**Dependence of the density of SiGe (zinc blende) on share of Si replaced by Ta**

Calculations with r2SCAN in GPAW 26.7.0 are used to find the share of Si replaced by Ta at which SiGe (zinc blende) attains a density of 4.02 g/cm³, to within 0.20 g/cm³. Runs can be carried out at 0, 25, 50, 75 and 100 %, and at no other setting.

The search begins at 75 %, where the result is 7.39 g/cm³. As the value exceeds the target and the direction of change is not yet known, a further run at 25 % is made. It yields 5.07 g/cm³.

A straight line through the last two runs reaches the target at about 2 %. The nearest available setting is 0 %, which gives 3.90 g/cm³. This value lies within the tolerance of the target, so the search stops here.